This search looks for the share of Zn replaced by Cd that gives MgZn3O4 (Cmc2_1) a lattice parameter b of 12.371 Å, within 0.050 Å. Each run is a calculation with MACE-MPA-0 in MACE. Runs were possible at a fixed set of values, namely 0, 16.7, 66.7, 83.3 and 100 %.

A first run at 83.3 % returns 12.237 Å. This falls short of the target. With only one run, the right direction is unknown. A second run at 16.7 % gives 11.517 Å. A linear estimate from the last two runs puts the target near 96 %. We run at 100 %, the nearest setting. The result is 12.359 Å. This meets the target closely enough, and the search ends.